We want to find, among 12 crystals of space group P6_3/m, one with a maximum zone-centre phonon frequency without LO shift of 713.1 cm⁻¹ (within 30.0 cm⁻¹). Each candidate is calculated in turn using PBE in the unnamed plane-wave code. The volume per atom values below come from earlier calculations, one for each candidate.

| candidate | volume per atom (Å³) |
|---|---|
| Ge3As4 | 27.78 |
| Sc3Ru2 | 19.94 |
| Sn3P4 | 30.25 |
| Sn3N4 | 17.16 |
| Si3N4 | 10.63 |
| InMo3Te3 | 26.45 |
| Ge3P4 | 24.19 |
| Hf3Ru2 | 19.89 |
| Ge3Sb4 | 34.56 |
| Ge3N4 | 12.73 |
| Sn3Sb4 | 40.03 |
| Sc2P3H3O9 | 14.50 |

Among crystals of space group P6_3/m, the earlier results show a trend: a larger volume per atom mostly comes with a lower maximum zone-centre phonon frequency without LO shift. This tells us where to look.

Starting with Sc2P3H3O9, the calculated maximum zone-centre phonon frequency without LO shift is 2423.8 cm⁻¹. That is too high, so the next candidate should have a larger volume per atom: Sn3Sb4, with 40.03 Å³. It gives 164.6 cm⁻¹. Drawing a straight line through the last two points, the target corresponds to a volume per atom near 33.83 Å³. The nearest remaining crystal is Ge3Sb4 (34.56 Å³), which gives 205.1 cm⁻¹. That is too low, so the next candidate should have a smaller volume per atom: Ge3As4, with 27.78 Å³. It gives 260.0 cm⁻¹. That falls short, so the next candidate is Sc3Ru2, with a smaller volume per atom of 19.94 Å³. Its result is 378.1 cm⁻¹. Since the result is too low, I moved to a crystal with a smaller volume per atom, namely Sn3N4 (17.16 Å³), which gives 731.5 cm⁻¹. So this is the one, and the search ends after six runs.